# Search among crystals that contain gallium for a target band gap

Which of 10 crystals that contain gallium has a band gap of 0.482 eV, within 0.060 eV? The band gap is calculated with PBE+D3(BJ) in VASP, one candidate at a time. All crystal structures had first been relaxed with r2SCAN.

Known mean atomic mass for all candidates:

| candidate | structure | mean atomic mass (u) |
|---|---|---|
| Ga2HgSe4 | I-4 | 93.70 |
| GaP | zinc blende | 50.35 |
| AlGaIn2S6 | P1 | 51.87 |
| GaAs | wurtzite | 72.32 |
| AlGaInAs3 | P3m1 | 72.72 |
| AlGa4Sb2As3 | Cm | 77.42 |
| Sr6GaBiO2 | P4/mmm | 83.64 |
| Ba3Sr3GaBiO2 | P-4m2 | 98.56 |
| AlGa4As5 | Imm2 | 68.05 |
| GaAs | zinc blende | 72.32 |

Earlier results for crystals that contain gallium show that those with a higher mean atomic mass mostly have a smaller band gap. Used this to choose the next candidate.

Started with Sr6GaBiO2. Its band gap comes out at 0.000 eV.

The value is too low, so the next pick has a lower mean atomic mass. GaAs (wurtzite), with 72.32 u, gives 0.467 eV.

This is the crystal sought (target 0.482 eV). Search stopped after two runs.